### Screening crystals that contain sulfur for a given mean nearest-neighbour distance

I looked for a crystal among 9 crystals that contain sulfur with a mean nearest-neighbour distance of 2.515 Å, within 0.010 Å, calculating the mean nearest-neighbour distance for one candidate at a time with PET-OMat-S in UPET. The following table lists the mean atomic mass of each candidate, which was known before the search.

| candidate | structure | mean atomic mass (u) |
|---|---|---|
| Mg3Se2S | Cmc2_1 | 43.8 |
| KAsS2 | R-3m | 44.5 |
| Cd5HgS6 | Cm | 79.6 |
| Hf4Te3S5 | Cm | 104.8 |
| LaLu3S4 | Pm-3m | 99.0 |
| KAlTeS | Pmm2 | 56.4 |
| Ba3SeS2 | P-3m1 | 92.5 |
| ZnCd5Se5S | Cm | 87.9 |
| TiS | NiAs type | 40.0 |

Earlier results for crystals that contain sulfur show that those with a higher mean atomic mass mostly have a larger mean nearest-neighbour distance. I used this to guide the choice of the next candidate.

The first candidate is KAsS2, whose mean nearest-neighbour distance comes out as 2.766 Å.

Since the result exceeds the target, the next candidate has a lower mean atomic mass. I took TiS (40.0 u) and obtained 2.480 Å.

A linear estimate from the last two points gives a mean atomic mass of about 40.6 u, so I chose Mg3Se2S, whose mean atomic mass of 43.8 u is the nearest among the remaining candidates. This gives 2.511 Å.

That is within the tolerance of the target, and I stopped the search at this crystal.